## Search among crystals of space group P4_2/mnm for a specified density

Which of 12 crystals of space group P4_2/mnm has a density of 2.6 g/cm³, within 0.2 g/cm³? To answer this, candidates are calculated one after another using PBE in VASP.

The candidates, with their previously known mean atomic masses, are these:

```
candidate  mean atomic mass (u)
CrO2                       28.0
SrLi4B2O6                  17.9
MgO                        20.2
Al3Co                      35.0
MgBi2O6                    59.8
Ni2TeO6                    37.9
Ga3Co                      67.0
NiF2                       32.2
CaTa2O6                    55.3
SeO2                       37.0
In3Co                     100.8
MoO2                       42.6
```

Among crystals of space group P4_2/mnm, a higher mean atomic mass has mostly gone with a higher density in earlier results. This trend is used to choose which candidate to try. First to be calculated is SeO2, with a density of 5.1 g/cm³. The result lies above the target. The next choice, MgO, has a lower mean atomic mass of 20.2 u and gives 2.6 g/cm³. The result is within tolerance of the target, which identifies this as the crystal sought.